The goal here is to find, among 10 crystals that contain selenium, a crystal with a band gap of 1.2 eV, within 0.1 eV. Each candidate is calculated separately with PBE in ABINIT. The crystal structures were relaxed beforehand with PBEsol, a different method from the one used for these calculations. The table below lists the mean atomic mass of each candidate, which is already known.

\begin{tabular}{lrr}
\hline
candidate & structure & mean atomic mass (u) \\
\hline
Cd3HgTe2SeS & P3m1 & 113.01 \\
Cd2SeS & P3m1 & 83.96 \\
Hg2TeSe & P3m1 & 151.94 \\
Hg2SeS & P3m1 & 128.05 \\
Y4Se3 & R-3m & 84.65 \\
CdPb3Se3S & R3m & 125.37 \\
ZrTiSe4 & I-4m2 & 75.83 \\
Zn2SeS & P3m1 & 60.45 \\
Zn6TeSe3S2 & C2 & 68.41 \\
Be5SeS4 & I-4m2 & 25.23 \\
\hline
\end{tabular}

For crystals that contain selenium, a higher mean atomic mass has mostly gone together with a smaller band gap in earlier results, and this helps us decide which candidate to try.

We begin with Hg2SeS. Its band gap comes out as 0.0 eV.

Since the result is below the target, we look for a lower mean atomic mass. ZrTiSe4, at 75.83 u, gives 0.0 eV.

That is too low. Moving to a lower mean atomic mass, we take Be5SeS4, whose mean atomic mass is 25.23 u. Its result is 2.8 eV.

From a linear estimate, a mean atomic mass of about 54.14 u should hit the target. Of the remaining crystals, Zn2SeS is closest at 60.45 u, and its result is 1.5 eV.

Drawing a straight line through the previous two points, the target should be near a mean atomic mass of 68.58 u. The nearest remaining candidate is Zn6TeSe3S2, at 68.41 u, which gives 1.4 eV.

After five runs, the search ends without a match. From the results so far and the rule that guided the search, the crystal we are looking for should have a mean atomic mass between 68.41 u and 75.83 u. However, none of the untried candidates falls in that range. The closest result was that of Zn6TeSe3S2, at 1.4 eV.